## Matching a target maximum zone-centre phonon frequency without LO shift within a set of crystals of two elements

Our question is which of 13 crystals of two elements has a maximum zone-centre phonon frequency without LO shift of 428.18 cm⁻¹, allowing a tolerance of 10.00 cm⁻¹. We calculate the maximum zone-centre phonon frequency without LO shift with PET-OMat-S in UPET, one candidate after another. For each candidate we also know the volume per atom from previous calculations. These values are collected in the following table.

```
candidate   structure  volume per atom (Å³)
SrSi2       CdI2 type                 23.59
ScAg2          I4/mmm                 18.98
ZnAu            Fd-3m                 16.53
Ni3Sb      Cu3Au type                 12.89
NbAl3          I4/mmm                 16.03
AgMo3          P4/mmm                 16.47
SnO2         P4_2/nmc                 11.92
Zn3As2       P4_2/nmc                 21.15
HfNb3          P4/mmm                 19.30
Re3P            I-42m                 14.21
FeAg3      Cu3Au type                 16.73
Fe3Sn           Fm-3m                 13.56
NiSi             Pnma                 12.12
```

Earlier results for crystals of two elements show that those with a larger volume per atom mostly have a lower maximum zone-centre phonon frequency without LO shift, and we can use this to guide our choice.

1. For ScAg2, the first candidate, the result is 202.66 cm⁻¹.
2. That falls short of the target, so we move to a smaller volume per atom and calculate Re3P (14.21 Å³). The result is 463.83 cm⁻¹.
3. From a linear estimate based on the last two results, the target lies at a volume per atom of about 14.86 Å³. Among those left, NbAl3 is nearest (16.03 Å³) and gives 349.88 cm⁻¹.

At this point the search has come to an end without a match. Judging from the results so far and the rule that guided the search, the crystal we are looking for should have a volume per atom between 14.21 Å³ and 16.03 Å³. However, none of the candidates we have not yet tried falls in that range, so there is nothing left to test. The closest result we obtained was that of Re3P, at 463.83 cm⁻¹, after three runs in total.